## Identification of a crystal with a target formation energy among crystals that contain gallium

The question to be answered is which of 10 crystals that contain gallium has a formation energy of -0.8503 eV/atom, within 0.0400 eV/atom. The formation energy is calculated for one candidate at a time with PET-OMAD-S+D3(BJ) in UPET.

The following table gives the known mean atomic mass of every candidate.

```json
[
  {"candidate": "Al3GaSb2As2", "structure": "Pm", "mean atomic mass (u)": 68.00},
  {"candidate": "Al2Ga4P5N", "structure": "C2", "mean atomic mass (u)": 41.81},
  {"candidate": "GaB5N6", "structure": "P-62m", "mean atomic mass (u)": 17.32},
  {"candidate": "Y2ScGaN4", "structure": "R-3m", "mean atomic mass (u)": 43.56},
  {"candidate": "Ga5SbAs2P2", "structure": "Cm", "mean atomic mass (u)": 68.22},
  {"candidate": "GaAg2BTe2Se2", "structure": "C2", "mean atomic mass (u)": 88.68},
  {"candidate": "Al3GaInAs5", "structure": "Pm", "mean atomic mass (u)": 64.01},
  {"candidate": "Sc2AlGaB2N6", "structure": "Cm", "mean atomic mass (u)": 24.36},
  {"candidate": "Ga5As3P2", "structure": "Imm2", "mean atomic mass (u)": 63.53},
  {"candidate": "Ga2InSb3", "structure": "P3m1", "mean atomic mass (u)": 103.26}
]
```

Among crystals that contain gallium, a higher mean atomic mass has mostly been found to go with a higher formation energy. The choice of candidates is guided accordingly. GaAg2BTe2Se2 is calculated first. The result is -0.0464 eV/atom. As the result is too high, Y2ScGaN4 is taken next, its mean atomic mass of 43.56 u being lower. The calculation gives -1.5692 eV/atom. A straight-line estimate gives a mean atomic mass of approximately 64.86 u for the target. Of the candidates left, Al3GaInAs5 lies nearest, at 64.01 u, and a value of -0.2828 eV/atom is found. A straight line through the last two results puts the target at a mean atomic mass of about 54.99 u. Of the remaining candidates, Ga5As3P2 comes nearest (63.53 u), and it gives -0.3084 eV/atom. On the basis of the results obtained and the rule used to guide the search, the required crystal is expected to have a mean atomic mass between 43.56 u and 63.53 u. None of the candidates not yet calculated falls within this interval. The closest value found is that of Ga5As3P2, -0.3084 eV/atom, and the search is therefore ended after four runs.